Which of 11 crystals that contain aluminium has a density of 4.144 g/cm³, within 0.200 g/cm³? We answer this by calculating candidates one by one with PBE in the unnamed plane-wave code. The mean atomic mass of each candidate is already known and is listed below.

| candidate | structure | mean atomic mass (u) |
|---|---|---|
| AlW3 | I4/mmm | 144.63 |
| Al3Ir2 | Fmmm | 93.08 |
| AlCo3 | Im-3m | 50.95 |
| GaAl3N4 | P-4m2 | 25.84 |
| ZrTiAl2O7 | P1 | 27.73 |
| LaAl2Sb2 | P-3m1 | 87.28 |
| Sr2MgAl3 | P6/mmm | 46.75 |
| AlC | P-3m1 | 19.50 |
| Al3B2N5 | Cm | 17.26 |
| Al2GaSb3 | P6_3mc | 81.49 |
| AlC | Cmmm | 19.50 |

Earlier results help here. Among crystals that contain aluminium, those whose mean atomic mass is higher mostly have a density that is higher, and this guides the choice.

The first candidate is AlW3, and its density comes out as 15.143 g/cm³. Being above the target, this points to a lower mean atomic mass, so we try AlC (P-3m1) at 19.50 u. It yields 2.660 g/cm³. A straight line through the last two results puts the target at a mean atomic mass of about 34.38 u. Of the remaining candidates, ZrTiAl2O7 comes nearest with 27.73 u, and it gives 4.434 g/cm³. Following a straight line through the previous two results leads to a mean atomic mass of about 26.38 u, so the next candidate is GaAl3N4, at 25.84 u. It gives 3.925 g/cm³. Here the search comes to an end without success. According to the guiding rule and the values computed so far, the wanted crystal should have a mean atomic mass from 25.84 u to 27.73 u, but no untried candidate lies in that range. The nearest result was that of GaAl3N4, 3.925 g/cm³.